## Screening crystals that contain zirconium by density of states near the Fermi level

We have 14 crystals that contain zirconium. We want one whose density of states near the Fermi level is 0.459 states/eV per atom, give or take 0.030 states/eV per atom. Candidates are calculated one by one with PW91 in FLEUR. Structural relaxation was done first, with PBE, not with the method used for the values here.

We start from the mean atomic mass, which is known for all candidates:

```
candidate   structure  mean atomic mass (u)
Zr4Si3Ge         P2/m                 65.22
Zr4ZnGeC2       P-6m2                 65.87
ZrHfCN           P3m1                 73.93
Zr2TiC3         P-3m1                 44.39
ZrInCN         P4/mmm                 58.02
ZrSiH3           Cmcm                 24.47
Zr4CdGeC2       P-6m2                 71.74
Cs2BaZrS4       P-3m1                 77.83
ZrAl3      Cu3Au type                 43.04
ZrHfN2          P-6m2                 74.43
ZrTi3N4          Cmmm                 36.36
ZrTiN2           R-3m                 41.78
ZrWS2            Pmm2                 84.80
ZrNbMn           Imma                 79.69
```

For crystals that contain zirconium, earlier results link mean atomic mass and density of states near the Fermi level. Where the mean atomic mass is higher, the density of states near the Fermi level is mostly higher too. That steers the search. Start with ZrWS2. The calculated density of states near the Fermi level is 0.546 states/eV per atom. The result is above the target. We move to Cs2BaZrS4, with a lower mean atomic mass of 77.83 u. Its result is 1.037 states/eV per atom. This goes the wrong way. Cs2BaZrS4 breaks the rule of thumb, which shows that the mean atomic mass alone does not decide. The search continues. A lower mean atomic mass should bring the value down. So we try ZrTi3N4, at 36.36 u. The result is 0.429 states/eV per atom. That matches 0.459 states/eV per atom. The search ends after three runs.